# Target mean nearest-neighbour distance for CoSi2 (fluorite): search over the pressure

The question is at which pressure the mean nearest-neighbour distance of CoSi2 (fluorite) reaches 2.2996 Å, within 0.0020 Å. It is answered by r2SCAN calculations in VASP 6.6.1. The runs are restricted to 0, 5, 10 and 15 GPa.

The first run is made at 15 GPa, and 2.2512 Å is obtained. Because pressure usually brings the atoms closer together, a value that is too low indicates on which side the next setting should lie. The setting 5 GPa was taken and yielded 2.2827 Å.

A straight line through the last two runs reaches the target at about -0.4 GPa. The nearest available setting, 0 GPa, gives 2.3008 Å. Since the tolerance is satisfied, the search stops at this point, after three runs.

The table below lists every run described above, in the order in which it was performed.

```
pressure (GPa)  mean nearest-neighbour distance (Å)
15                                           2.2512
5                                            2.2827
0                                            2.3008
```